Matching a given volume per atom among crystals of two elements

This section searches 10 crystals of two elements for one whose volume per atom is 17.1 Å³, within 1.0 Å³. Each candidate is calculated separately with PET-OMat-S+D3(BJ) in UPET.

Known values of the mean atomic mass for all candidates are given in the table.

\begin{tabular}{lr}
\hline
candidate & mean atomic mass (u) \\
\hline
BiI (C2/m) & 167.94 \\
InAs (Pa-3) & 94.87 \\
TiO2 (Pbcn) & 26.62 \\
CdO (zinc blende) & 64.20 \\
CaI2 (Pnnm) & 97.96 \\
SbI3 (R-3) & 125.62 \\
PF5 (I4/m) & 20.99 \\
MgF2 (fluorite) & 20.77 \\
SiC (P6\_3/mmc) & 20.05 \\
Mg3Bi2 (P-3m1) & 98.17 \\
\hline
\end{tabular}

The choice was guided by a trend found in earlier results for crystals of two elements: where the mean atomic mass is higher, the volume per atom is mostly larger as well. For the first candidate, BiI, the volume per atom comes out as 39.3 Å³. Since the result is too high, CdO is chosen next for its lower mean atomic mass of 64.20 u. Its calculated value is 16.7 Å³. As the result lies within the tolerance, the search ended with this crystal.